Finding the share of S replaced by Te at which GeS (rock salt) reaches a given density

At which share of S replaced by Te does GeS (rock salt) have a density of 5.91 g/cm³, within 0.09 g/cm³? The calculations below, done with PBE in GPAW, answer this. We can only run the calculations at 0, 25, 50, 75 and 100 %.

I started at 0 %, which gives 4.34 g/cm³.
With the first run at the limit of the range giving a value that was too low, every remaining setting lies on one side of it. Next in line was 50 %, which gave 5.31 g/cm³.
The last two runs give a linear estimate of about 81 %. The next run is at 75 %, the nearest setting, and gives 5.75 g/cm³.
The value moved toward the target but did not reach it. At 100 %, further along, it is 6.18 g/cm³.
Between the neighbouring settings 75 % and 100 %, the result crosses 5.91 g/cm³, but neither one is within the tolerance. So no available setting meets the target. The closest result is 5.75 g/cm³, from 75 %. Linear interpolation puts 5.91 g/cm³ at about 84 %.